Which of 10 crystals that contain titanium has a density of 5.497 g/cm³, to within 0.200 g/cm³? Candidates are calculated one after another with r2SCAN+rVV10 in VASP 6.6.1. The following table lists the candidates together with their mean atomic mass, which is already known.

| candidate | mean atomic mass (u) |
|---|---|
| ZrTiSe4 (P2/m) | 75.8 |
| TiTa2Si2 (P4/mbm) | 93.2 |
| ZrTi5N6 (C2/m) | 34.6 |
| Ti2Nb2MoC5 (R-3m) | 43.8 |
| TiS (NiAs type) | 40.0 |
| TiSn2Se2S4 (Cm) | 63.5 |
| TiTaAl2 (Pmmm) | 70.7 |
| TiCu4Ru (F-43m) | 67.2 |
| TiCu4Pt (F-43m) | 82.9 |
| KTiO3 (P4mm) | 27.0 |

For crystals that contain titanium, previous results show a tendency for the density to be higher where the mean atomic mass is higher. This is used to guide the search. For the first candidate, TiTaAl2, the calculation yields 7.249 g/cm³. That is too high, so the next candidate has a lower mean atomic mass: Ti2Nb2MoC5, at 43.8 u. It gives 6.850 g/cm³. With the value too high, ZrTi5N6 is chosen next for its lower mean atomic mass of 34.6 u. The calculation returns 5.778 g/cm³. Linear estimation from the two latest results points to a mean atomic mass near 32.2 u. The remaining candidate closest to this is KTiO3 (27.0 u), for which the result is 3.073 g/cm³. The search ends here without a match. Judging by the results obtained so far and by the rule that guided the search, the crystal sought should have a mean atomic mass between 27.0 u and 34.6 u, yet none of the candidates not yet computed falls within that interval. The closest value found was that of ZrTi5N6, at 5.778 g/cm³.